Which of the 15 crystals of space group Cm that contain sulfur has a mean nearest-neighbour distance within 0.01 Å of 2.17 Å? I calculated the candidates in turn with PBE+D3(BJ), using the unnamed plane-wave code.

Each candidate's mean atomic mass, which was available beforehand, is given below.

| candidate | mean atomic mass (u) |
|---|---|
| ScNb2InSe4S4 | 65.8 |
| Ga6Se5S | 70.4 |
| Si2SeS3 | 38.6 |
| Zr4Se3S5 | 63.5 |
| MoSeS | 69.0 |
| TaSn2Se3S3 | 83.5 |
| NbWSeS3 | 75.3 |
| WMoSe3S | 91.5 |
| PtTeS | 118.2 |
| WMo3Se3S5 | 72.4 |
| Zr2HfSe2S4 | 71.9 |
| Al6Se5S | 49.1 |
| Sn3Se5S | 87.0 |
| In6Se5S | 93.0 |
| TiVSnS6 | 45.5 |

Earlier results for crystals of space group Cm that contain sulfur show that those with a higher mean atomic mass mostly also have a larger mean nearest-neighbour distance, and this is used to guide the choice of candidates. For the first candidate, Zr2HfSe2S4, the mean nearest-neighbour distance comes out as 2.57 Å. Since the result is above the target, I chose a crystal with a lower mean atomic mass, namely Si2SeS3 (38.6 u), which gave 2.17 Å. This crystal is therefore the one that was sought.